### Control of mean nearest-neighbour distance in HfTiSi2 (Pmn2_1) by biaxial strain in the (001) plane

This study identifies, by calculation, the biaxial strain in the (001) plane required for the mean nearest-neighbour distance of HfTiSi2 (Pmn2_1) to equal 2.516 Å within 0.002 Å. All runs use PBE as implemented in the unnamed plane-wave code. Runs are available exclusively at -2.25, -1.5, -0.75 and 0 %, and no intermediate settings were examined.

A first run is performed at 0 % and gives 2.535 Å.

The present value is too high. Because stretching a crystal usually moves its atoms apart, the appropriate next setting is -1.5 %, and this yields 2.516 Å. The result agrees with 2.516 Å to within the tolerance, so the search ends here, after two runs in total.